Searching among crystals that contain oxygen for a crystal with a chosen density

Target for this search: a density of 6.886 g/cm³, within 0.300 g/cm³, among 13 crystals that contain oxygen. Candidates are calculated in turn with PBE+rVV10L in VASP.

The mean atomic mass is already known for each candidate and is listed below.

| candidate | mean atomic mass (u) |
|---|---|
| Hf2GeSnO8 (Cmm2) | 56 |
| MgO (rock salt) | 20 |
| LiNbO3 (R-3c) | 30 |
| Sc2O3 (R-3c) | 28 |
| SnO2 (fluorite) | 50 |
| Ge2CO6 (C2) | 28 |
| Sr2ZrTiO6 (P4mm) | 41 |
| HfPbO3 (cubic perovskite) | 87 |
| SiGeO4 (F-43m) | 27 |
| HfPbO3 (P4mm) | 87 |
| BaSnO3 (cubic perovskite) | 61 |
| SiCO4 (F-43m) | 17 |
| Hf3GeO8 (C2/m) | 61 |

Among crystals that contain oxygen, a higher mean atomic mass has mostly gone with a higher density in earlier results, and the choice here follows this. The first candidate is HfPbO3 (cubic perovskite), with a density of 10.154 g/cm³. Too high. Next is BaSnO3, whose mean atomic mass of 61 u is lower, with a result of 6.960 g/cm³. This crystal is the one that was looked for, and the search ends here.